Searching indium-doped crystals that contain silicon for a crystal with a wanted substitution energy

Which of 12 indium-doped crystals that contain silicon has a substitution energy of 1.1 eV, within 0.1 eV? We calculate the substitution energy one candidate at a time with MACE-MPA-0 in MACE. From earlier calculations, the candidates have the following values of change in volume per atom.

```
candidate   crystal structure                      defect  change in volume (%)
TiSiC2                   P3m1  In-doped, cell of 36 atoms                   1.1
TiSi2                    Cmcm  In-doped, cell of 30 atoms                   1.8
Cu2HgSiS4              Pmn2_1  In-doped, cell of 32 atoms                  −0.2
TiTaNbSi6                  P2  In-doped, cell of 36 atoms                   1.5
Si                    diamond  In-doped, cell of 32 atoms                   2.3
Si5Sn3                   Amm2  In-doped, cell of 32 atoms                  −0.9
IrRuSi2                P4/mmm  In-doped, cell of 32 atoms                   2.4
Si13Ge3                    Cm  In-doped, cell of 32 atoms                   2.2
SiGe3Sn2                 P3m1  In-doped, cell of 36 atoms                  −0.3
Si4SnC5                  P3m1  In-doped, cell of 40 atoms                   0.0
Si3Ge4Sn2C               Imm2  In-doped, cell of 30 atoms                   2.2
Si3C                       Pm  In-doped, cell of 24 atoms                   4.2
```

We are guided by a trend from earlier results for indium-doped crystals that contain silicon: a larger change in volume per atom mostly comes with a higher substitution energy.

We start with In-doped Si3Ge4Sn2C, which gives 0.5 eV. The result is below the target. Next is In-doped IrRuSi2, with a larger change in volume per atom of 2.4 %, giving 3.7 eV. The value is above the target. The next candidate should have a smaller change in volume per atom. In-doped Si has 2.3 %, and it gives 1.1 eV. With this result the crystal meets the target of 1.1 eV, and we stop after three runs.